## Strain along [0001] under uniaxial stress required for a given minimum direct gap in BeO (wurtzite)

Task: find the strain along [0001] under uniaxial stress at which BeO (wurtzite) has a minimum direct gap of 10.65 eV (tolerance 0.01 eV). Calculations are run with G0W0@LDA in ABINIT. Relaxation of the structures had been done with PBEsol in advance. Runs are possible only at the following settings: -1.6, -0.8, 0, +0.8 and +1.6 %.

At -0.8 %, 10.73 eV is obtained. Above target. To learn the direction, -1.6 % is tried next: 10.75 eV. By a straight line through the two latest results, the target lies at about +2.40 %. The run at +1.6 %, nearest to it, gives 10.54 eV. A straight line through the last two runs reaches the target at about -0.08 %. The nearest available setting, 0 %, gives 10.70 eV. The linear estimate is about +0.50 %. Nearest setting: +0.8 %. Result: 10.64 eV. The value is within the tolerance, and the search was stopped here, after five runs.